## A screen of crystals that contain hafnium for a chosen formation energy

To find a crystal among 10 crystals that contain hafnium with a formation energy of −0.4388 eV/atom to within 0.1000 eV/atom, sequential PBE calculations were carried out in CP2K 2026.2.

For each candidate, the mean nearest-neighbour distance had been obtained in earlier calculations. These values are shown below.

```
candidate   structure  mean nearest-neighbour distance (Å)
Hf5CN4           I4/m                               2.2477
BaCaHfSnO6        I-4                               2.1943
Ca2HfSnO6        P4mm                               2.1159
Zr2HfSnO8         P-1                               2.0981
HfZnO3            R3c                               2.0074
HfTiTa2N4        Pmm2                               2.1883
Hf3Ru2         P6_3/m                               2.6112
ZrHfMoSi6          P2                               2.5916
Zr3HfO8            P2                               2.0521
Ba2HfVO6       P4/mmm                               2.1854
```

Candidates were chosen according to earlier findings for crystals that contain hafnium, in which a larger mean nearest-neighbour distance mostly accompanied a higher formation energy.

We began with HfTiTa2N4, which gave −1.4610 eV/atom. This result was too low, so a crystal with a larger mean nearest-neighbour distance was taken next: Hf5CN4, with 2.2477 Å, gave −1.7539 eV/atom. Contrary to the guiding tendency, the result for Hf5CN4 moved away from the target. Factors other than the mean nearest-neighbour distance evidently played a role, and the search continued. To raise the result, we selected ZrHfMoSi6, whose mean nearest-neighbour distance of 2.5916 Å was larger, and obtained −0.4910 eV/atom. The search among crystals ended here, as this candidate matched the target within the tolerance.